This section describes how I searched 12 crystals of four elements for a mean nearest-neighbour distance of 2.614 Å (within 0.040 Å), computing the mean nearest-neighbour distance for each candidate in turn with rSCAN in VASP.

The following table lists the mean atomic mass of each candidate, which was known before the search.

| candidate | structure | mean atomic mass (u) |
|---|---|---|
| NbW2Si4Ge2 | Fmm2 | 79.8 |
| La2Au2GePb | P3m1 | 158.6 |
| Ba3Zr2HfO9 | P-3m1 | 61.1 |
| Nb4VC2N3 | P-6m2 | 48.9 |
| Li2MgC2O6 | R-3 | 14.4 |
| Rb2InCuF6 | Fm-3m | 46.3 |
| ZrSnSe2S2 | P-4 | 72.0 |
| HgSnTeSe | Pmm2 | 131.5 |
| LuNi2B2C | I4/mmm | 54.3 |
| Sr2ScNbO6 | P4/mmm | 40.9 |
| NaLiTa2O6 | Cmmm | 48.8 |
| Al2GaInSb4 | R3m | 90.7 |

In earlier results for crystals of four elements, the ones whose mean atomic mass is higher mostly have a mean nearest-neighbour distance that is larger. This trend, which I apply only within crystals of four elements, guided the choice.

Starting with ZrSnSe2S2, I obtain 2.464 Å.

To raise the result, I turned to Al2GaInSb4, which has a higher mean atomic mass of 90.7 u. Its result is 2.686 Å.

Drawing a straight line through the two most recent results gives a mean atomic mass of roughly 84.6 u. I therefore calculated NbW2Si4Ge2 (79.8 u), the nearest candidate left, and obtained 2.641 Å.

That is within the tolerance of the target, and I stopped the search at this crystal.